### Finding a target mean nearest-neighbour distance among crystals that contain antimony

The question is which of 14 crystals that contain antimony has a mean nearest-neighbour distance of 2.4889 Å, within 0.0200 Å. We calculate the mean nearest-neighbour distance one candidate at a time with WC in SIESTA 5.4.2.

For reference, the known values of mean atomic mass are:

| candidate | mean atomic mass (u) |
|---|---|
| In6SbAs5 (Cm) | 98.77 |
| AlSb (zinc blende) | 74.37 |
| MgNi2Sb (Heusler) | 65.86 |
| InNi2CuSb (P3m1) | 83.50 |
| In4Sb3As (P-4m2) | 112.44 |
| GeBiSbS4 (I-4m2) | 75.94 |
| GaIn4Sb2P3 (R3m) | 86.54 |
| Ga5InSb3AsP2 (Cm) | 80.47 |
| GeSb2Te2Se2 (I-4m2) | 104.18 |
| TaNb3In2Ge4Sb2 (I4mm) | 101.95 |
| Rb2NaSbI6 (P4/mmm) | 107.71 |
| B2SbAs (P-4m2) | 54.58 |
| Sr3SbN (Pm-3m) | 79.73 |
| AlIn3Sb4 (P-43m) | 107.31 |

Among crystals that contain antimony, those with a higher mean atomic mass mostly have a larger mean nearest-neighbour distance as well, judging by earlier results. That shapes which candidate we try.

First up is InNi2CuSb, with a mean nearest-neighbour distance of 2.5272 Å.

That is too high, so we move to a crystal with a lower mean atomic mass: Ga5InSb3AsP2, at 80.47 u. It gives 2.4924 Å.

This crystal fits the requirement, which wraps up the search after two runs.